# Tuning the volume per atom of ZrAl2PbO6 (Imm2) by biaxial strain in the (010) plane

For ZrAl2PbO6 (Imm2), the biaxial strain in the (010) plane is varied until the volume per atom is 10.244 Å³ within 0.020 Å³. All runs use PBEsol in Quantum ESPRESSO. No settings other than -4.5, -3, -1.5 and 0 % are available for runs.

The first run, at 0 %, gives 10.518 Å³. The value so far is too high. Since stretching a crystal usually gives it more volume, the next run uses -1.5 %, which gives 10.365 Å³. Taking the last two runs as a straight line, the target falls at about -2.7 %. The closest setting available, -3 %, yields 10.233 Å³. The target is met at -3 % with 10.233 Å³, after three runs.